A prescribed volume per atom for BaO2 (I4/mmm) and the strain along [110] under uniaxial stress required to reach it

The aim is to find the strain along [110] under uniaxial stress that brings the volume per atom of BaO2 (I4/mmm) to 16.86 Å³, within 0.02 Å³. This is done by a sequence of calculations with PBE in the unnamed code. The settings open to calculation are restricted to -1.5, 0, +1.5 and +3 %.

The first run, at 0 %, gives 16.98 Å³. Because the current result is too high and stretching a crystal usually gives it more volume, the search proceeds to -1.5 %. The value found there is 16.86 Å³. This value lies within the tolerance of the target, so the search is concluded after two runs.